Which of these 10 crystals that contain gold has a Young's modulus of 136.27 GPa, within 4.00 GPa? To answer that, the candidates were calculated one at a time with PET-OMAD-S in UPET 0.3.1. Here is the volume per atom of each candidate, taken from earlier calculations:

```
candidate,volume per atom (Å³)
CuAg3Au2Sn6 (R-3),21.9
AgAuPt2 (C2/m),15.8
RbAu3Se2 (P-3m1),27.9
SrAu2Si2 (I4/mmm),19.4
Ca6MgAu (C2/m),33.2
In2Au (antifluorite),23.3
Sc3Au2Rh (P-3m1),18.0
YAu2Sn (Heusler),20.8
AuIrMo6 (Pm-3),15.3
SrGa2Au3 (P6/mmm),20.0
```

The choice is guided by earlier results for crystals that contain gold: in those, a larger volume per atom mostly came with a lower Young's modulus.

1. The first candidate is AuIrMo6, and its Young's modulus comes out at 250.00 GPa.
2. That is too high, so the next candidate should have a larger volume per atom: In2Au, with a volume per atom of 23.3 Å³. It gives 42.50 GPa.
3. This is less than the target, which points toward a smaller volume per atom. Sc3Au2Rh, with 18.0 Å³, gives 112.70 GPa.
4. The last two results, joined by a straight line, reach the target at a volume per atom near 16.2 Å³. AgAuPt2 is the nearest remaining candidate, at 15.8 Å³, and comes out at 137.85 GPa.

That is close enough to 136.27 GPa, so the search stops with this crystal.